Which of 13 crystals of space group R3 reaches a band gap of 1.3 eV, to within 0.1 eV? Candidates are calculated in turn with WC in GPAW. Before these calculations, the geometries were relaxed with r2SCAN. Each candidate comes with a known mean atomic mass, listed here.

| candidate | mean atomic mass (u) |
|---|---|
| Ti3Ag2P6TeO24 | 29 |
| Na2TaNbSe6 | 79 |
| AlGa5N6 | 38 |
| Na2TaNbS6 | 51 |
| Ga2InN3 | 49 |
| CuAuSn2 | 124 |
| ZnCdGe2O6 | 42 |
| TiAl9Ni2Pt3 | 66 |
| Na2TaNbO6 | 42 |
| Ti3CuAgP6TeO24 | 28 |
| Ru4Si3Ge | 70 |
| Ta2VMoO6 | 60 |
| Ti2Al9NiPt3 | 66 |

Earlier results for crystals of space group R3 show that those with a higher mean atomic mass mostly have a smaller band gap, and this guides the choice of candidates. The first candidate is AlGa5N6, with a band gap of 2.3 eV. Since the result exceeds the target, the next choice is TiAl9Ni2Pt3, whose mean atomic mass of 66 u is higher. It yields 0.0 eV. Since the result falls short of the target, the next choice is ZnCdGe2O6, whose mean atomic mass of 42 u is lower. It yields 1.3 eV. This is the crystal that matches 1.3 eV, found after three runs.